**Search for a target effective electron mass among crystals of four elements**

Which of 13 crystals of four elements has an effective electron mass of 0.622 mₑ, within 0.020 mₑ? The effective electron mass is calculated with LDA in VASP, one candidate at a time. All calculations start from structures relaxed with r2SCAN. Earlier calculations give the minimum direct gap for every candidate, as shown in the following table.

```json
[
  {"candidate": "Zn4Te2SeS", "structure": "P3m1", "minimum direct gap (eV)": 0.31},
  {"candidate": "Zn3HgSe2S2", "structure": "Cm", "minimum direct gap (eV)": 0.30},
  {"candidate": "BaSrAs2O6", "structure": "Cm", "minimum direct gap (eV)": 1.86},
  {"candidate": "Sr2HfSnO6", "structure": "I4/m", "minimum direct gap (eV)": 4.10},
  {"candidate": "BaSrTi2O6", "structure": "Pmm2", "minimum direct gap (eV)": 2.02},
  {"candidate": "Hf2InCuO6", "structure": "R3", "minimum direct gap (eV)": 1.26},
  {"candidate": "BaYSe2F", "structure": "P4/mmm", "minimum direct gap (eV)": 1.65},
  {"candidate": "Cu2B2SeS3", "structure": "C2", "minimum direct gap (eV)": 1.50},
  {"candidate": "Ba2CdSe2F2", "structure": "P-4m2", "minimum direct gap (eV)": 1.68},
  {"candidate": "Cd2SiGeO6", "structure": "R3", "minimum direct gap (eV)": 2.18},
  {"candidate": "ScGe3H3O6", "structure": "R3m", "minimum direct gap (eV)": 2.19},
  {"candidate": "HfSi2PbO8", "structure": "Imm2", "minimum direct gap (eV)": 1.42},
  {"candidate": "Cd2SiSnP4", "structure": "I-4", "minimum direct gap (eV)": 0.99}
]
```

Earlier results for crystals of four elements show that those with a larger minimum direct gap mostly have a larger effective electron mass. This trend guides the choice of candidates.

We start with Zn3HgSe2S2, which gives 0.065 mₑ.

The result falls short of the target. The next candidate therefore has a larger minimum direct gap: ScGe3H3O6 (2.19 eV), which gives 0.839 mₑ.

A straight line through the last two results puts the target at a minimum direct gap of about 1.66 eV. Of the remaining candidates, BaYSe2F comes nearest (1.65 eV) and gives 0.316 mₑ.

A linear estimate from the last two results places the target near a minimum direct gap of 1.97 eV. The closest remaining candidate is BaSrTi2O6, at 2.02 eV, with 0.622 mₑ.

This result lies within the tolerance, so this crystal is the one looked for.